**Which biaxial strain in the (100) plane gives the wanted maximum atomic spin moment for MnGaGe (P4/nmm)**

The question was which biaxial strain in the (100) plane brings the maximum atomic spin moment of MnGaGe (P4/nmm) to 2.43 μB, give or take 0.01 μB. I answered it with LDA runs in CP2K. Before these runs, the structures were relaxed with a different method, PBE. The calculations can only be done at -1, -0.5, 0, +0.5 and +1 %, so those are the values to pick from.

The first run, at 0 %, gave 2.47 μB.
The value was too high. With one point I didn't know the direction, so I tried +0.5 %. That gave 2.50 μB.
From the last two runs, a linear estimate gives roughly −0.67 %. So I ran −0.5 %, the nearest setting. That gave 2.45 μB.
A straight line through the two latest results hits the target near −0.90 %. The nearest setting is −1 %, and there the result was 2.43 μB.
This lies within the tolerance of the target. The search took four runs.